# Solving for the biaxial strain in the (010) plane at which ZnCdGeO4 (Imma) reaches a target density

We seek the biaxial strain in the (010) plane at which ZnCdGeO4 (Imma) has a density of 6.06 g/cm³, within 0.01 g/cm³. The calculations use MACE-MPA-0 in MACE. We can run the calculation at 0, +0.5, +1 and +1.5 %, and at no other setting.

At +1 %, the first run yields 6.09 g/cm³.

The value so far is too high. We know that stretching a crystal usually lowers its density. The next setting is therefore +1.5 %. It gives 6.06 g/cm³. The result is close enough to 6.06 g/cm³. No further run is needed.